### Screening crystals of space group P4/mmm for a wanted value of the density of states near the Fermi level

The density of states near the Fermi level is to be calculated with PBE+D3(BJ) in VASP 6.6.1, one crystal at a time, until one of 8 crystals of space group P4/mmm is found with a value of 0.077 states/eV per atom, within 0.010 states/eV per atom.

For each candidate, the table lists the mean nearest-neighbour distance obtained in earlier calculations.

```
candidate,mean nearest-neighbour distance (Å)
ZnCdO2,2.12
Ga2Cu,2.51
ZnCdSn2O4,2.39
CuScO2,2.04
InAg,3.03
MnPbF6,2.02
CoI2,2.58
AuSe3,2.59
```

In earlier results for crystals of space group P4/mmm, those with a larger mean nearest-neighbour distance mostly also had a higher density of states near the Fermi level. This trend is used to decide which candidate to try next.

Starting with Ga2Cu, the calculated density of states near the Fermi level is 0.265 states/eV per atom. Because the last result exceeds the target, ZnCdSn2O4 is taken next for its smaller mean nearest-neighbour distance of 2.39 Å. Its result is 0.185 states/eV per atom. The straight line through the two latest results reaches the target at a mean nearest-neighbour distance near 2.23 Å, so ZnCdO2, at 2.12 Å the nearest remaining choice, is calculated next. It gives 0.082 states/eV per atom. This value satisfies the tolerance, and the search among the crystals stops with this one.